The aim was to identify, among 11 crystals that contain hafnium, a crystal whose Young's modulus equals 361.63 GPa to within 10.00 GPa. Calculations at the PET-OMAD-S level were run with UPET for one candidate at a time. The table below gives the mean nearest-neighbour distance of each candidate, as obtained in earlier calculations.

```
candidate              mean nearest-neighbour distance (Å)
HfZnN2 (I4_1/amd)                                   2.1825
HfTiCN (Cm)                                         2.1670
ZrHf2AlN (Cmc2_1)                                   2.3520
HfPdSi (half-Heusler)                               2.5983
ZrHf2CN2 (P3m1)                                     2.2444
ZrHfNbN3 (P3m1)                                     2.2180
HfAlPd2 (P4/mmm)                                    2.6797
Zr2HfTiN4 (Imma)                                    2.2206
HfNi2 (cubic Laves)                                 2.5578
HfMoSi4 (Cmme)                                      2.6225
Hf2TiC2N (P-3m1)                                    2.2272
```

Earlier results for crystals that contain hafnium show that those with a larger mean nearest-neighbour distance mostly have a lower Young's modulus. This is used to guide the choice of candidates.

A first calculation for HfAlPd2 gave 117.89 GPa.

The value falls short of the target. Accordingly, Zr2HfTiN4, whose mean nearest-neighbour distance is smaller at 2.2206 Å, was calculated next and yielded 352.46 GPa.

The target of 361.63 GPa is thus met within the tolerance, and the search is concluded after two runs.